Locating a desired Fermi velocity among crystals that contain chlorine

Which of 12 crystals that contain chlorine has a Fermi velocity of 2.3 ×10⁵ m/s, within 0.1 ×10⁵ m/s? Candidates were calculated one after another with r2SCAN in VASP 6.6.1. Structural relaxation had been carried out beforehand with PBEsol. Each candidate's mean atomic mass, known in advance, appears in the table below.

| candidate | mean atomic mass (u) |
|---|---|
| NiAgPCl (R3m) | 58 |
| Ni2PCl (P3m1) | 46 |
| Mn2PCl (R-3m) | 44 |
| YZrHCl (R3m) | 54 |
| NiAgAsCl (R3m) | 69 |
| Co2NCl (P3m1) | 42 |
| Ni2NCl (P-4m2) | 42 |
| Mn2PCl (P3m1) | 44 |
| Sn2NCl (P-4m2) | 72 |
| Pb2NCl (P-4m2) | 116 |
| La2CCl (R-3m) | 81 |
| Cd2SbCl (P3m1) | 96 |

Among crystals that contain chlorine, a higher mean atomic mass has mostly gone with a higher Fermi velocity in earlier results. The search was guided by this relation. We began with NiAgAsCl, whose Fermi velocity comes out as 2.8 ×10⁵ m/s. Being too high, the value calls for a lower mean atomic mass. For YZrHCl, with 54 u, the result is 1.6 ×10⁵ m/s. From the last two results, a straight line meets the target at a mean atomic mass of roughly 63 u. Among those left, NiAgPCl is nearest with 58 u, and its result is 2.3 ×10⁵ m/s. Since its value matches the target of 2.3 ×10⁵ m/s within the tolerance, this crystal is the one that was looked for.